## Finding the pressure at which SiGe (zinc blende) reaches a chosen volume per atom

For SiGe (zinc blende), the question is what pressure gives a volume per atom of 20.78 Å³, within 0.04 Å³. Runs at different settings were calculated in the unnamed code with LDA. Only a fixed set of settings is available for the runs, namely 0, 1, 2, 3 and 4 GPa.

The value at 4 GPa, the first setting tried, is 19.90 Å³. The current result is too low. From physics it is known that pressure lowers the volume per atom. Following this, the next run used 3 GPa and gave 20.10 Å³.

Following a straight line through the last two points, the target should be reached at about −0.4 GPa. At 0 GPa, the closest setting available, the result is 20.77 Å³. This is within the tolerance of the target, so the search ends here.